Tuning the density of Ba3Ti2TaO9 (P4/mmm) by pressure

At which pressure does Ba3Ti2TaO9 (P4/mmm) reach a density of 7.091 g/cm³, within 0.020 g/cm³? We answer this with PBE calculations in SIESTA 5.4.2. Only the settings 0, 3, 6 and 9 GPa are available for runs.

We start at 0 GPa and obtain 6.855 g/cm³. Next comes 3 GPa, chosen because pressure raises the density and the value so far is too low. This run gives 6.985 g/cm³. From a straight line through the two latest results, the target should lie near 5.4 GPa. The closest setting, 6 GPa, gives 7.104 g/cm³. With 7.104 g/cm³ at 6 GPa, the target of 7.091 g/cm³ is met after three runs.